Biaxial strain in the (001) plane as a means of fixing the mean nearest-neighbour distance of AlNiCu2 (P2/m)

For AlNiCu2 (P2/m), the biaxial strain in the (001) plane is sought that gives a mean nearest-neighbour distance of 2.4922 Å, with a tolerance of 0.0030 Å. All runs use PBE in VASP 6.6.1. Only the settings -1, -0.5, 0, +0.5 and +1 % are available for the calculations.

The first run is made at 0 % and gives 2.5160 Å. The current result is too high. It is known that stretching a crystal usually moves its atoms apart, so the search moves to -1 %, where the value is 2.4909 Å. This is within the tolerance, and the search ends.